The question considered here is which of 11 crystals that contain scandium reaches a formation energy of −0.6956 eV/atom to within 0.0800 eV/atom. Calculations in VASP 6.6.1 with PBE address it, candidate by candidate. Values of the mean nearest-neighbour distance, obtained in earlier calculations, are available for all candidates and are given below.

```
candidate	mean nearest-neighbour distance (Å)
Sc2AlFeO6 (R-3)	1.9665
Sc4FeCo3Rh4 (P2/m)	2.5892
ScAg3Cl4F2 (I4/mmm)	2.3438
Sc3Ge2SbTe4Se4 (C222)	2.8187
Mg2ScTaS6 (Fm-3m)	2.6092
ScTaO4 (P2_1)	2.0271
Sc2AlN3 (Immm)	2.1413
ScAgO3 (P6_3cm)	2.0644
YScN2 (P4/nmm)	2.2590
K2ScTa2O8 (P4/mmm)	2.2523
ScAu3 (P6_3/mmc)	2.9486
```

For crystals that contain scandium, previous results suggest that the mean nearest-neighbour distance and the formation energy tend to rise together: those with a larger mean nearest-neighbour distance mostly have a higher formation energy. This serves as a guide in the present search.

The first candidate is ScAu3, with a formation energy of −0.6013 eV/atom.

Since the result exceeds the target, the next candidate is chosen with a smaller mean nearest-neighbour distance. This is Sc3Ge2SbTe4Se4, with a mean nearest-neighbour distance of 2.8187 Å, and its calculation yields −0.7336 eV/atom.

With this result, the crystal sought has been found, the target of −0.6956 eV/atom having been met after two runs.